The task: find the pressure that gives WMoTe4 (P-6m2) a band gap of 0.79 eV, within 0.01 eV. We use r2SCAN in GPAW. Before these calculations, the crystal structures were relaxed with rev-vdW-DF2. The available runs use 0, 1, 2 and 4 GPa, and nothing lies in between.

We start at 0 GPa and obtain 0.85 eV. The search starts at the end of the available range, but the value there is too high. As a result, every remaining candidate lies on one side, and 2 GPa comes next. It yields 0.73 eV.

The last two runs, joined by a straight line, point to about 1.0 GPa. At 1 GPa, the nearest available setting, we find 0.79 eV. This lies within the tolerance, so the search stops after three runs.